Finding the share of Al replaced by Ga that sets the mean nearest-neighbour distance of Al4SbAs3 (P-43m)

The aim is to find the share of Al replaced by Ga at which Al4SbAs3 (P-43m) has a mean nearest-neighbour distance of 2.4989 Å within 0.0005 Å, using PBEsol calculations in VASP 6.6.1. Runs are available only at 0, 25, 50, 75 and 100 %.

The search starts at 50 %, where the value is 2.4921 Å.

Since the result lies below the target and the direction of change is not yet known, a second run follows at 100 %: 2.4895 Å.

Reversing direction, the run at 25 % gives 2.4938 Å.

The step helped but did not suffice. At 0 %, further along, the result is 2.4992 Å.

The result matches the target of 2.4989 Å within the tolerance, so the search stops after four runs.